## Which of the crystals that contain gallium has the wanted minimum direct gap

Goal: find among 12 crystals that contain gallium one with a minimum direct gap of 5.2 eV within 0.2 eV. Candidates are calculated one after another using B1WC in VASP. The input structures had been relaxed with r2SCAN first. The table lists the mean atomic mass of all candidates, known beforehand.

\begin{tabular}{lrr}
\hline
candidate & structure & mean atomic mass (u) \\
\hline
Ga2InP3 & Imm2 & 58 \\
AlGa4In3As8 & Pm & 78 \\
GaIn3N4 & P3m1 & 59 \\
Al2GaAsP2 & I-4m2 & 43 \\
Ga2InN3 & Imm2 & 49 \\
LaGaO3 & R-3c & 51 \\
GaIn3P4 & P3m1 & 67 \\
Al5GaSb6 & P-4m2 & 78 \\
AlGa4In3N8 & Pm & 48 \\
Ga2InAs3 & Imm2 & 80 \\
NbGaO4 & C2/m & 38 \\
TaGaO4 & C2/m & 52 \\
\hline
\end{tabular}

Among crystals that contain gallium, a higher mean atomic mass mostly goes with a smaller minimum direct gap. This is known from earlier results. The search uses it to pick candidates. First: Al2GaAsP2. Result: 2.5 eV. That is too low. Next comes a crystal with a lower mean atomic mass: NbGaO4, at 38 u. It gives 5.3 eV. The target was 5.2 eV. This crystal meets it. No further candidates are needed.